**The minimum direct gap of crystals of space group I-4m2 and the search for a wanted value**

The target is a minimum direct gap of 0.7 eV, with a tolerance of 0.1 eV, and the candidates are 10 crystals of space group I-4m2. Their minimum direct gap is calculated one by one with PBEsol in SIESTA. The following table gives the mean atomic mass of each candidate, which is known beforehand.

| candidate | mean atomic mass (u) |
|---|---|
| SiGe4 | 64 |
| YGa2InN4 | 50 |
| Zn5TeS4 | 58 |
| AlGa2P3 | 43 |
| AlIn2Sb2P | 89 |
| GaIn2AsP2 | 73 |
| Zn3Hg2Te5 | 124 |
| Zn2Cd3TeS4 | 72 |
| B3AsN2 | 23 |
| LaNb2AgO7 | 50 |

For crystals of space group I-4m2, it is known from earlier results that the mean atomic mass and the minimum direct gap mostly move in opposite directions: those with a higher mean atomic mass tend to have a smaller minimum direct gap. This served as a guide in choosing. Starting with GaIn2AsP2, the calculated minimum direct gap is 0.5 eV. This is too low, so a crystal with a lower mean atomic mass is tried next: Zn5TeS4, whose mean atomic mass is 58 u. It gives 1.4 eV. By a linear estimate from the last two runs, the target lies at a mean atomic mass of about 70 u. The calculation for the nearest remaining candidate, Zn2Cd3TeS4 with 72 u, gives 0.7 eV. Since this lies within the tolerance, the crystal in question is the one sought, and the search stops after three runs.